Calculations with HSE06@PBE in GPAW are used to find which of 10 films that contain aluminium has an ionisation energy of 6.0 eV. Candidates are taken one by one, and a deviation of up to 0.2 eV is accepted. The crystal structures were relaxed beforehand with PBEsol.

Known values of the band gap, from earlier calculations, are listed for each candidate below.

| candidate | crystal structure | film | band gap (eV) |
|---|---|---|---|
| Al2GaP3(11-20) | P3m1 | 9.7 Å | 1.67 |
| AlGa2SbAs2(100) | Imm2 | 8.3 Å | 1.33 |
| TaAlO4(100) | C2/m | 5.8 Å | 6.32 |
| AlGaInN3(100) | P2_1 | 9.8 Å | 2.57 |
| AlInO3(11-20) | R3m | 8.1 Å | 3.18 |
| Al3InN4(11-20) | P3m1 | 8.0 Å | 2.52 |
| AlPO4(100) | I-4 | 7.6 Å | 5.60 |
| AlIn2SbP2(100) | Imm2 | 8.4 Å | 1.59 |
| Al5As4P(100) | I-4 | 13.4 Å | 0.74 |
| LiAlS2(11-20) | P3m1 | 7.5 Å | 3.82 |

The search relies on a trend seen in earlier results for films that contain aluminium. Those with a larger band gap mostly have a higher ionisation energy.

1. The first calculation, for Al5As4P(100), gives 5.0 eV.
2. The result is below the target. A crystal with a larger band gap is next, Al2GaP3(11-20) at 1.67 eV, and it gives 6.1 eV.

That matches the target of 6.0 eV, so this is the crystal sought. The search stops here.